At which strain along [0001] under uniaxial stress does the mean nearest-neighbour distance of MgZnO2 (R-3m) come to 2.147 Å within 0.001 Å? This was determined from a series of PBE calculations performed with VASP. Runs are available at 0, +1.5, +3 and +4.5 % and at no other settings.

A calculation at 0 % gives a value of 2.135 Å. Given that stretching a crystal usually moves its atoms apart, and that the value found so far is too low, the search continues at +1.5 %. The result there is 2.140 Å.

The last two values, joined by a straight line, point to about +3.6 %. Since +3 % is the closest available setting, it was used next and gives 2.146 Å. As this falls within the tolerance, the search stops, having taken three runs in total.